# Strain along [11-20] under uniaxial stress as a control on the density of TiTaTe4 (P-3m1)

The task was to find the strain along [11-20] under uniaxial stress that brought the density of TiTaTe4 (P-3m1) to 8.25 g/cm³, within 0.01 g/cm³. Calculations were done with LDA in SIESTA. Only the settings -4.5, -3, -1.5 and 0 % were accessible to the calculations.

Starting at -3 %, we obtained 8.30 g/cm³. So far the value had been too high. As stretching a crystal usually lowers its density, the search continued at -1.5 %, where the result was 8.25 g/cm³. The value was within the tolerance, which ended the search.